The question addressed here is at which strain along [0001] under uniaxial stress the minimum optical phonon frequency of MgZnO2 (P3m1) reaches 131.42 cm⁻¹, within 0.50 cm⁻¹, and calculations with VASP at the PBEsol level are used to answer it. Because runs can be performed only at -3, -1.5, 0, +1.5 and +3 %, the discussion that follows is confined to these settings.

The opening run is made at -1.5 % and returns 133.18 cm⁻¹. Being too high, the value calls for a second run to find the direction, and at -3 % this yields 136.12 cm⁻¹. A straight line through the last two runs reaches the target at about -0.6 %, and the nearest available setting, 0 %, gives 131.08 cm⁻¹. This value is within the tolerance of the target, so no further runs were needed, and the search was complete after three runs.